Finding the strain along the line at right angles to a shortest lattice vector under uniaxial stress that gives ZrPtS4 (single layer) its target maximum zone-centre phonon frequency without LO shift

Goal: find the strain along the line at right angles to a shortest lattice vector under uniaxial stress at which the maximum zone-centre phonon frequency without LO shift of ZrPtS4 (single layer) reaches 329.7 cm⁻¹, within 0.8 cm⁻¹. We run PBEsol calculations in GPAW 26.7.0. The setup allows runs at -2, -1, 0, +1 and +2 % and at no other settings.

Starting point -1 %. Result: 337.8 cm⁻¹. Above target, direction unknown. Second run at +1 %: 330.1 cm⁻¹. This meets the target of 329.7 cm⁻¹, so no further runs are needed.